Which of the crystals that contain lanthanum has the wanted band gap

The target is a band gap of 5.171 eV, within 0.100 eV, and the candidates are 13 crystals that contain lanthanum. Calculations with r2SCAN0 in the unnamed plane-wave code are run for one of them at a time. For the structures themselves we relied on a previous relaxation with PBEsol.

The mean atomic mass is already known for each candidate, as listed below.

| candidate | structure | mean atomic mass (u) |
|---|---|---|
| La2ScAlO6 | R-3 | 44.6 |
| La2SnPbO6 | R-3 | 70.0 |
| La2TiPbO6 | R-3 | 62.9 |
| LaSO | Cmce | 62.3 |
| LaAl2BiO6 | P4_2/mcm | 49.8 |
| LaLuZr2O7 | Imma | 55.3 |
| La3Sb5O12 | I-43m | 60.9 |
| La2HfPbO6 | R-3 | 76.0 |
| LaAl2BiO6 | P4/nbm | 49.8 |
| LaAlO3 | R-3c | 42.8 |
| LaAl2BiO6 | I-42m | 49.8 |
| La2ZrPbO6 | R-3 | 67.2 |
| Li3LaBi2 | P-3m1 | 96.3 |

For crystals that contain lanthanum, earlier results suggest that where the mean atomic mass is higher, the band gap is mostly smaller. That points us toward the next candidate.

We start with LaAl2BiO6 (P4_2/mcm), which gives 5.329 eV. That is too high, so we turn to a crystal with a higher mean atomic mass: LaLuZr2O7, whose mean atomic mass is 55.3 u. It gives 5.698 eV. With LaLuZr2O7, the value went the wrong way despite the rule of thumb. Evidently the mean atomic mass is not the only factor, and the search goes on. Since the value is too high, we pick a candidate with a higher mean atomic mass. That is La3Sb5O12, at 60.9 u, which yields 5.204 eV. With this crystal the target of 5.171 eV is met, and the search ends after three runs.